## Search among elemental crystals for a given density of states near the Fermi level

Among 9 elemental crystals, one with a density of states near the Fermi level of 0.285 states/eV per atom, within 0.010 states/eV per atom, is to be found. Candidates are calculated one at a time with revPBE+D3(BJ) in CP2K.

The candidates and their volume per atom, taken from earlier calculations:

```
candidate  structure  volume per atom (Å³)
Tl               hcp                 29.56
Ag               fcc                 16.60
Ag               hcp                 16.67
Au               fcc                 16.90
In               hcp                 26.14
Sn               fcc                 26.53
Al               fcc                 15.07
La               hcp                 36.54
Cd               hcp                 21.05
```

Among elemental crystals, a larger volume per atom has mostly gone with a higher density of states near the Fermi level in earlier results. The choice is guided by this. The search starts with In, for which a density of states near the Fermi level of 0.475 states/eV per atom is obtained. Above target, so the next candidate has a smaller volume per atom: Au at 16.90 Å³, giving 0.282 states/eV per atom. With this, a crystal matching the target of 0.285 states/eV per atom is identified. The search ends here.